The question is which strain along [0001] under uniaxial stress gives Cd5Se2S3 (R3m) a minimum direct gap of 0.602 eV, within a tolerance of 0.004 eV. Each step is a calculation with PBEsol, carried out in VASP. Because runs can only be performed at -0.75, 0, +0.75 and +1.5 %, the question comes down to choosing among these settings.

The search begins at 0 %, where the result is 0.574 eV. That is too low, but a single run does not reveal which way to go, so a second run follows at +1.5 %. It gives 0.516 eV. A straight line through the last two runs reaches the target at about -0.72 %. The nearest available setting is -0.75 %, which gives 0.601 eV. The result sits close enough to the target to count as a hit, and the search finishes after three runs.